# Selecting one of the crystals of three elements by its transverse speed of sound

We looked for a crystal with a transverse speed of sound of 1.613 km/s, within 0.100 km/s, among 12 crystals of three elements. Each candidate was calculated in turn with PBE+D3(BJ) in CP2K. The table below lists the mean nearest-neighbour distance of the candidates, taken from earlier calculations.

| candidate | mean nearest-neighbour distance (Å) |
|---|---|
| Al4SbAs3 (Pmm2) | 2.4835 |
| Al3As2P (P3m1) | 2.4069 |
| AlIn2As3 (P3m1) | 2.5481 |
| Al3AsP2 (P3m1) | 2.3752 |
| In2PN (P-4m2) | 2.3139 |
| Al3SbAs2 (I-4m2) | 2.5030 |
| B4PN3 (P-43m) | 1.6610 |
| LiInTe2 (I-42d) | 2.7204 |
| AlInBi2 (P3m1) | 2.7995 |
| MgCuSn (half-Heusler) | 2.6870 |
| LiAlAg2 (Heusler) | 2.6913 |
| InAlSb2 (I-42d) | 2.7115 |

Among crystals of three elements, a larger mean nearest-neighbour distance had mostly gone with a lower transverse speed of sound in earlier results. The choice of candidates followed this trend.

Starting with Al3AsP2, the calculation gave 4.031 km/s.

The value lay above the target. The next candidate therefore had a larger mean nearest-neighbour distance: LiInTe2, with 2.7204 Å, which gave 1.598 km/s.

This crystal was therefore the one sought, and the search ended after two runs.